For Ge (diamond), the question is what share of Ge replaced by Si gives a density of 5.076 g/cm³, within 0.100 g/cm³. Runs at different settings were calculated in GPAW with PBE. Calculations can only be carried out at the following settings: 0, 37.5, 50, 75 and 100 %.

At 75 %, the first calculation gives 3.061 g/cm³. This is lower than the target. To see which direction helps, a second run is made at 100 %, with a result of 2.273 g/cm³. A linear estimate from the last two runs gives about 11 %. The next run is therefore made at 0 %, the nearest available setting, and gives 5.028 g/cm³. The result is within the tolerance, so the search is complete after three runs.